Finding the pressure that gives HfTiS4 (P-4m2) a chosen mean nearest-neighbour distance

Which pressure gives HfTiS4 (P-4m2) a mean nearest-neighbour distance of 2.4071 Å, within 0.0030 Å? Calculations with PBE, carried out in CP2K, settle this. The accessible settings are limited to 0, 4, 8, 12 and 16 GPa.

The initial run is made at 0 GPa and gives 2.4703 Å. So far the value is too high. The relevant fact is that pressure usually brings the atoms closer together. Accordingly, 8 GPa is tried next. Its result is 2.4371 Å. Fitting a straight line through the last two runs suggests about 15.2 GPa. At 16 GPa, the nearest available setting, the value is 2.4071 Å. The target of 2.4071 Å is thus met within the tolerance. The search ends after three runs.